This search goes through 12 crystals that contain lead one at a time, calculating the effective electron mass with PBEsol in GPAW, until one reaches 0.21 mₑ within 0.03 mₑ. For each candidate, the minimum direct gap from previous calculations is listed below.

```
candidate            minimum direct gap (eV)
CaTiPb2O6 (P4mm)                        1.86
PbTe (rock salt)                        0.59
Ba3Ta4Pb3S16 (C2/m)                     1.80
Ba3V4Pb3S16 (C2/m)                      0.99
TaPb2BiO6 (Fm-3m)                       0.74
Si3PbC4 (Pmm2)                          1.14
Ba3ZrPb2O9 (P-3m1)                      1.12
Ti2SnPb3O9 (Cm)                         2.58
ZnPbS2 (P3m1)                           1.42
TaPb2BiO6 (Amm2)                        1.77
Cs2SnPbCl6 (P4/m)                       1.28
MgPbP2 (I-42d)                          0.44
```

Among crystals that contain lead, a larger minimum direct gap has mostly gone with a larger effective electron mass in earlier results. The search uses this as a guide.

Starting with TaPb2BiO6 (Amm2): 0.53 mₑ.

Too high. Moving to a smaller minimum direct gap, we try Cs2SnPbCl6 (1.28 eV), which gives 0.23 mₑ.

This crystal meets the target of 0.21 mₑ, so no further candidates need checking.